## Finding a crystal with a chosen elastic constant C12 among crystals that contain indium

The question: which of 14 crystals that contain indium has an elastic constant C12 of 105.2 GPa, within 4.0 GPa? The elastic constant C12 is calculated with PET-OMAD-S+D3(BJ) in UPET, one candidate at a time.

Previous calculations already give one property for each candidate. That property is the formation energy. The table shows it.

| candidate | structure | formation energy (eV/atom) |
|---|---|---|
| Sc2AlIn2N5 | R3m | -1.0885 |
| ScInN2 | I4_1/amd | -1.0349 |
| Ga4InSb5 | I-4m2 | -0.0447 |
| InPS4 | I-4 | -0.4816 |
| Sc3In2N5 | R-3m | -1.3039 |
| ScInN2 | R-3m | -1.0623 |
| In2SbAs | P-4m2 | -0.0414 |
| ScInN2 | P4/mmm | -1.0199 |
| YInN2 | I4_1/amd | -0.9734 |
| LiInCd2Se4 | I-42m | -0.6423 |
| Y3Sc2InN6 | P-3m1 | -1.7086 |
| AlGaIn4P6 | P3m1 | -0.2199 |
| GaInSb2 | P3m1 | -0.0046 |
| Ga4InSb3As2 | I-4m2 | -0.0944 |

Earlier results on crystals that contain indium help here. Where the formation energy is higher, the elastic constant C12 is mostly lower. The next candidate is chosen on this basis.

We start with In2SbAs. The result is 26.8 GPa. The last result is too low. So the next candidate has a lower formation energy: ScInN2 (R-3m), at -1.0623 eV/atom. It gives 130.6 GPa. Drawing a straight line through the last two results gives about -0.8125 eV/atom for the formation energy. Of those left, YInN2 (-0.9734 eV/atom) is nearest: 78.5 GPa. We are below the target. We pick a crystal with a lower formation energy. That is ScInN2 (I4_1/amd), with -1.0349 eV/atom, and it gives 104.7 GPa. The target was 105.2 GPa. This crystal meets it, so the search stops here.